Calculations with PBE in GPAW 26.7.0 were used to locate the pressure at which the Fermi velocity of LiCd2Ge (F-43m) came to 9.128 ×10⁵ m/s, within 0.020 ×10⁵ m/s. Only the settings 0, 1.5, 3 and 4.5 GPa were available for the calculations.

The search began at 0 GPa, which gave 8.843 ×10⁵ m/s.

With the first result too low at an end of the available range, all remaining candidates lay on a single side. 1.5 GPa was tried next and gave 8.997 ×10⁵ m/s.

A linear estimate based on the last two runs gave about 2.8 GPa, and the next calculation was made at the nearest setting, 3 GPa. It gave 9.125 ×10⁵ m/s.

This value fell within the tolerance, so the search was concluded after three runs.

All runs described above are listed below in the order in which they were carried out.

\begin{tabular}{lr}
\hline
pressure (GPa) & mean Fermi velocity (×10⁵ m/s) \\
\hline
0 & 8.843 \\
1.5 & 8.997 \\
3 & 9.125 \\
\hline
\end{tabular}